Among 11 crystals that contain niobium, a crystal with a formation energy of −3.261 eV/atom within 0.070 eV/atom is sought. The candidates are calculated one after another with rev-vdW-DF2 in VASP.

The following table lists the candidates together with their mean nearest-neighbour distance, taken from earlier calculations.

<table>
<tr><th>candidate</th><th>structure</th><th>mean nearest-neighbour distance (Å)</th></tr>
<tr><td>NbPtSe2S2</td><td>P-6m2</td><td>2.5221</td></tr>
<tr><td>NbFeSe2O2</td><td>P2/m</td><td>2.1591</td></tr>
<tr><td>NbWSe2S2</td><td>P-6m2</td><td>2.5112</td></tr>
<tr><td>NbWTe4</td><td>P-6m2</td><td>2.7703</td></tr>
<tr><td>NbW2MoS8</td><td>Pmm2</td><td>2.4196</td></tr>
<tr><td>NbInPb2O6</td><td>Pmm2</td><td>2.0436</td></tr>
<tr><td>Nb2W2Te7Se</td><td>P3m1</td><td>2.7411</td></tr>
<tr><td>NbAlF8</td><td>Amm2</td><td>1.7751</td></tr>
<tr><td>NbMnBr6</td><td>P-31m</td><td>2.5858</td></tr>
<tr><td>NbReW2Se8</td><td>Pmm2</td><td>2.5428</td></tr>
<tr><td>Nb4Te5S3</td><td>Pm</td><td>2.6115</td></tr>
</table>

The choice of candidates was guided by earlier results for crystals that contain niobium, according to which those with a larger mean nearest-neighbour distance mostly show a higher formation energy.

The first crystal examined is NbPtSe2S2, and its formation energy is −0.571 eV/atom.

The result lies above the target. Accordingly, NbAlF8, whose mean nearest-neighbour distance of 1.7751 Å is smaller, is calculated next and gives −3.270 eV/atom.

This crystal meets the target within the tolerance and is thus the one being looked for.